The aim is to find the biaxial strain in its plane at which Mo2Se3S (single layer) has a mean nearest-neighbour distance of 2.471 Å, within 0.001 Å. Each run is an r2SCAN calculation in GPAW. No settings other than -1.5, -0.75, 0, +0.75 and +1.5 % can be run.

A first calculation at 0 % yields 2.468 Å.
The search moves to +0.75 %, because the value is too low and stretching a crystal usually moves its atoms apart. At +0.75 % the result is 2.473 Å.
0 % and +0.75 % are adjacent and their results straddle 2.471 Å. Neither is close enough. +0.75 % gives the smaller deviation, with 2.473 Å. On a straight line, 2.471 Å would be reached at about +0.45 %.